Selection of a crystal with a given ionisation energy from films with (100) faces that contain oxygen

This page records a search among 9 films with (100) faces that contain oxygen for an ionisation energy of 5.7 eV, within 0.2 eV. Each candidate is calculated in turn with LDA in SIESTA. The crystal structures had been relaxed with r2SCAN before these calculations.

The band gap of each candidate, known from earlier calculations, is listed in the table below.

\begin{tabular}{lrrr}
\hline
candidate & crystal structure & film & band gap (eV) \\
\hline
Ba2Sr2P2O(100) & I4/mmm & 9.6 Å & 1.17 \\
NaSbO3(100) & Pnma & 11.0 Å & 0.81 \\
TaAlO4(100) & C2/m & 17.4 Å & 3.59 \\
ZrO2(100) & C2/m & 6.3 Å & 4.20 \\
Sr2HfSnO6(100) & I4/m & 8.5 Å & 2.42 \\
Na3BiO4(100) & I-42m & 5.2 Å & 1.68 \\
Ca4Bi2O(100) & I4/mmm & 9.4 Å & 0.47 \\
SiO2(100) & rutile & 4.2 Å & 4.68 \\
Sr2Ca2BiSbO(100) & I4mm & 4.8 Å & 1.07 \\
\hline
\end{tabular}

Earlier results for films with (100) faces that contain oxygen show that those with a larger band gap mostly have a higher ionisation energy. This was used to guide the choice of candidates.

The search is started with SiO2(100). Its ionisation energy is found to be 9.1 eV. Too high a value is found, so the search moves to a smaller band gap. For Sr2HfSnO6(100), with 2.42 eV, 6.1 eV is obtained. Following a straight line through the last two results, a band gap of about 2.12 eV should fit. Na3BiO4(100), with 1.68 eV, is the nearest remaining and gives 5.8 eV. This crystal is therefore the one that was sought, and the search ends after three runs.